Question: at which biaxial strain in the (001) plane does the mean nearest-neighbour distance of Al3GaSb2As2 (Cmm2) reach 2.540 Å, within 0.002 Å? We answer this with LDA calculations in CP2K. The list of possible settings is fixed: 0, +1.2, +2.4 and +3.6 %. Runs at other settings are not possible.

We start at 0 %. The result is 2.507 Å.

So far the result is too low. From physics, stretching a crystal usually moves its atoms apart. The next setting is chosen on the side this points to. +2.4 % gives 2.530 Å.

A linear estimate from the last two points puts the target near +3.4 %. We run +3.6 %, the closest setting. It gives 2.541 Å.

That is within the tolerance of the target. The search ends here.